In this example we have 10 crystals that contain aluminium and want to find one whose volume per atom is 9.6 Å³, within 0.2 Å³. The volume per atom is calculated for one candidate at a time, using vdW-DF in SIESTA. The following table lists the candidates together with their mean atomic mass, which is already known.

<table>
<tr><th>candidate</th><th>structure</th><th>mean atomic mass (u)</th></tr>
<tr><td>AlGaIn2N4</td><td>Fmm2</td><td>47.8</td></tr>
<tr><td>TaAl3Ni2</td><td>P4/mmm</td><td>63.2</td></tr>
<tr><td>Sc3AlGaN5</td><td>Cm</td><td>30.2</td></tr>
<tr><td>TaAl</td><td>P4/mmm</td><td>104.0</td></tr>
<tr><td>Al2O3</td><td>R3m</td><td>20.4</td></tr>
<tr><td>NbAlO4</td><td>P-4m2</td><td>30.6</td></tr>
<tr><td>NbAl3Ni2</td><td>P4/mmm</td><td>48.5</td></tr>
<tr><td>Sc3AlInN5</td><td>Cm</td><td>34.7</td></tr>
<tr><td>LaAlO3</td><td>I4/mcm</td><td>42.8</td></tr>
<tr><td>Al2O3</td><td>R-3c</td><td>20.4</td></tr>
</table>

Earlier results for crystals that contain aluminium show that those with a higher mean atomic mass mostly have a larger volume per atom as well, and we can use this to guide our choice.

For Sc3AlGaN5, the first candidate, the result is 11.0 Å³. This is too high, so we next try a crystal with a lower mean atomic mass: Al2O3 (R3m), whose mean atomic mass is 20.4 u. It gives 9.5 Å³. Since this result falls within the tolerance, we have found the crystal that matches 9.6 Å³, after two runs.